We search 14 crystals that contain lithium for one with a minimum direct gap of 3.31 eV within 0.20 eV, calculating minimum direct gap with PBE in CP2K 2026.2 for one candidate at a time. Input structures were relaxed with PBEsol in a separate step. Known values of mean atomic mass for all candidates are as follows.

```
candidate,mean atomic mass (u)
LiAgF2 (I-42d),38.2
Li8SiGeO8 (Amm2),15.8
Li2ZrN2 (P-3m1),26.6
Li2ZrWO6 (P4/m),38.5
Li4Hf2SiGeO10 (P-4m2),35.9
NaLiAl2O4 (C2/m),18.5
LiHgPO4 (Pnma),43.2
Li3Bi (P6_3/mmc),57.4
Li2TeO4 (Cmcm),29.4
Li3IBr2 (I4/mmm),51.3
Li2PbO3 (Cmc2_1),44.8
Li2SiSnCO7 (P2_1/m),23.7
Na3LiS4 (P-6m2),25.5
NaLi4F5 (I4/mmm),14.6
```

Candidates are ordered using a trend found earlier for crystals that contain lithium, in which a higher mean atomic mass mostly goes with a smaller minimum direct gap.

Initial candidate: LiAgF2, with 1.39 eV.

The last value lies below the target. Moving to a lower mean atomic mass, Na3LiS4 (25.5 u) is calculated, and 1.15 eV is obtained.

Contrary to the rule, the result for Na3LiS4 is further from the target. Mean atomic mass therefore does not fully control the result. Since the result was too low, I moved to a crystal with a lower mean atomic mass, NaLi4F5 (14.6 u), and got 7.97 eV.

From a linear fit to the last two results, the target corresponds to a mean atomic mass near 22.0 u. Li2SiSnCO7, at 23.7 u, is calculated next: 3.36 eV.

This crystal is therefore identified as the one sought, and no further candidates are examined.